## A search among crystals of space group Cm for a given band gap

The question is which of the 11 crystals of space group Cm reaches a band gap of 1.39 eV within 0.07 eV. Each candidate gets its own calculation with PBE+D3(BJ) in GPAW. The structures were relaxed with PBE before these calculations.

The mean atomic mass of each candidate is listed below. These values are already known.

```
candidate,mean atomic mass (u)
Al2GaP3,36.1
AlGa5P6,46.8
Al2SbP,51.7
AlGa3AsP3,50.5
GaSb2AsP2,75.0
AlGa3SbAs3,72.8
Ga3In3Sb4As2,99.2
AlGa2InSb4,96.0
Ga3In3Sb4AsP,95.5
Al5Sb2As2P,55.9
Ga3InO6,42.0
```

Earlier results for crystals of space group Cm show that a higher mean atomic mass mostly goes with a smaller band gap. This guides the choice among the candidates. The first calculation, for GaSb2AsP2, gives 0.28 eV. The result lies below the target. Next is Al2GaP3, with a lower mean atomic mass of 36.1 u. It gives 1.69 eV. Since this exceeds the target, the search moves to a higher mean atomic mass. AlGa5P6 has 46.8 u and gives 1.68 eV. The result lies above the target. Next is Al5Sb2As2P, with a higher mean atomic mass of 55.9 u. It gives 0.92 eV. A linear estimate from the last two results gives a mean atomic mass of about 50.3 u. The nearest remaining candidate is AlGa3AsP3, with 50.5 u. Its result is 1.35 eV. This crystal is the one sought. No further candidates need checking.